Which strain along [111] under uniaxial stress gives HgTe (zinc blende) a density of 8.041 g/cm³, within 0.006 g/cm³? We find out by calculation with Stillinger-Weber in LAMMPS. Only the settings -1, 0, +1 and +2 % are open to us.

The starting point is 0 %. There the value is 8.086 g/cm³. At this point the value is too high. A known fact helps here: stretching a crystal usually lowers its density. It points the search toward +1 %. The value for +1 % is 8.057 g/cm³. A linear estimate from the last two runs points to about +1.6 %. The closest setting we can use is +2 %. The result there is 8.027 g/cm³. The target, 8.041 g/cm³, falls between the results for +1 % and +2 %. These two settings are neighbours. Neither run comes within the tolerance. +2 % is closest, with 8.027 g/cm³. Linear interpolation puts the target at about +1.5 %.